### Finding the biaxial strain in the (001) plane that gives Ge3Sn2Te5 (C2/m) the wanted volume per atom

Which biaxial strain in the (001) plane gives Ge3Sn2Te5 (C2/m) a volume per atom of 28.19 Å³, within 0.03 Å³? Calculations with PBEsol in VASP settle this. Only 0, +0.5, +1 and +1.5 % are available as settings for the runs.

Our first run uses 0 % and returns 27.82 Å³. With the value too low, we turn to +0.5 %, because stretching a crystal usually gives it more volume. This run gives 28.01 Å³. A straight line through the last two runs reaches the target at about +0.97 %. The nearest available setting is +1 %, which gives 28.21 Å³. This meets the target of 28.19 Å³ within the tolerance, which ends the search after three runs.

All runs from this page appear in the following table in the order in which they were made.

```
strain (%)  volume per atom (Å³)
0                          27.82
0.5                        28.01
1                          28.21
```